This entry records a search for the strain along [100] under uniaxial stress at which CdZnS2 (P-4m2) has a mean nearest-neighbour distance of 2.386 Å, to within 0.001 Å. All runs use Stillinger-Weber in LAMMPS. It should be recorded that runs were possible at -4.5, -3, -1.5 and 0 % and at no other settings.

A first calculation was made at 0 %. It gave 2.402 Å.
Since the value so far is too high and stretching a crystal usually moves its atoms apart, the search continued with −3 %. This run gave 2.386 Å.
With 2.386 Å at −3 %, the target of 2.386 Å is met. The search is complete after two runs.